The goal is to find the strain along [001] under uniaxial stress that brings the volume per atom of Zr2TiNbSi4 (Pmmm) to 16.66 Å³, with a tolerance of 0.01 Å³. Each run is a PBE calculation in VASP 6.6.1. You can only run the calculation at the following settings: -1, -0.5, 0, +0.5 and +1 %.

At 0 %, the first calculation gives 16.68 Å³. We move to -1 %, since the value so far is too high and stretching a crystal usually gives it more volume. This run gives 16.58 Å³. The target lies between the results at -1 % and 0 %, so the next run is at -0.5 %, between the two. It gives 16.63 Å³. None of the available settings works. The results for the neighbouring settings -0.5 % and 0 % lie on either side of 16.66 Å³, each outside the tolerance. The best we can offer is 0 %, at 16.68 Å³. A straight line between the two results gives about -0.20 % for the target.